At which strain along [100] under uniaxial stress does the mean nearest-neighbour distance of Na2CuP (Cmcm) come to 2.5995 Å, within 0.0030 Å? Calculations with PET-MAD-S 1.6, run in UPET, are used to find out. Results can only be obtained for -1.2, 0, +1.2 and +2.4 %.

The initial calculation, at -1.2 %, returns 2.5683 Å. At this stage the result is too low. It is known that stretching a crystal usually moves its atoms apart, so the search moved to +1.2 %, which gave 2.6010 Å. As this is within the tolerance around the target, the search ends.